### ZrTiS4 (P-3m1): finding the biaxial strain in the (0001) plane that gives the wanted maximum zone-centre phonon frequency without LO shift

To find the biaxial strain in the (0001) plane at which the maximum zone-centre phonon frequency without LO shift of ZrTiS4 (P-3m1) comes to 327.3 cm⁻¹, give or take 0.5 cm⁻¹, I did a series of SevenNet-0+D3(BJ) runs in SevenNet 0.13.0. The only settings available for runs are 0, +1, +2 and +3 %.

Starting at 0 %, I get 336.7 cm⁻¹. The next run uses +1 % and gives 333.6 cm⁻¹. I chose it because the first run, made at the extreme setting, gave a result that was too high, so only settings on one side were left. By a straight line through the two latest results the target lies at about +3.0 %. At +3 %, the closest available, I get 327.5 cm⁻¹. That is close enough to 327.3 cm⁻¹, so I ended the search here.

Below is the full list of runs, in the same order as I carried them out.

```
strain (%),"max. phonon at Γ, no LO shift (cm⁻¹)"
0,336.7
1,333.6
3,327.5
```